**Band gap of Si3N4 (P31c) as a function of biaxial strain in the (0001) plane**

Target: a band gap of 4.93 eV ± 0.02 eV for Si3N4 (P31c). Parameter varied: biaxial strain in the (0001) plane. Method: PBEsol, VASP. No setting other than -2.25, -1.5, -0.75 and 0 % can be used in the runs.

At 0 % the first result is 4.54 eV.

Since the result at the extreme setting was already too low, the search continues on the one remaining side with −0.75 %, which gives 4.68 eV.

On a linear estimate the target lies at about −2.09 %. Of the settings available, −2.25 % is nearest. It gives 4.94 eV.

The result agrees with the target of 4.93 eV to within the tolerance, so the search is complete after three runs.